### Matching a wanted transverse speed of sound across crystals of space group P3m1 that contain oxygen

Among 11 crystals of space group P3m1 that contain oxygen, we look for one with a transverse speed of sound of 1.849 km/s, to within 0.060 km/s. Candidates are calculated one after another with SevenNet-0 in SevenNet.

The mean atomic mass of each candidate is already known and is listed below.

| candidate | mean atomic mass (u) |
|---|---|
| YAlO3 | 32.78 |
| MgNiO2 | 28.75 |
| MgZn2CdO4 | 41.43 |
| MgZnO2 | 30.42 |
| HfTiSO | 68.60 |
| LiGa2AgO4 | 39.78 |
| ZrHfVO6 | 46.29 |
| MgHg7O8 | 97.28 |
| GdLuO3 | 76.04 |
| MgZnCu2O4 | 35.10 |
| Zn2CuO3 | 40.38 |

The choice of candidate rests on a trend from earlier results for crystals of space group P3m1 that contain oxygen. Those with a higher mean atomic mass mostly show a lower transverse speed of sound. The calculation for HfTiSO, the first candidate, gives 2.382 km/s. The result is too high. With a higher mean atomic mass of 76.04 u, GdLuO3 is next and gives 1.871 km/s. The match is within the tolerance, so the search over crystals is complete.